Question: at which thickness of a film with (11-20) faces does the band gap of ZrSiC2 (R3m) reach 0.751 eV, within 0.010 eV? Calculations with LDA in CP2K are used to answer it. Before these calculations, all structures were relaxed using PBEsol. Only the following settings can be checked: 4.9, 6.6, 8.2 and 9.9 Å.

Run 1 was made at 4.9 Å and gave 0.000 eV. The first run used the setting at one end of the range, and its value came out too low. Only settings on one side remain, so 8.2 Å is next. It gives 0.716 eV. Not far enough yet. At 9.9 Å, one step further, the result is 0.750 eV. The result meets the target (0.751 eV) within tolerance. Search complete.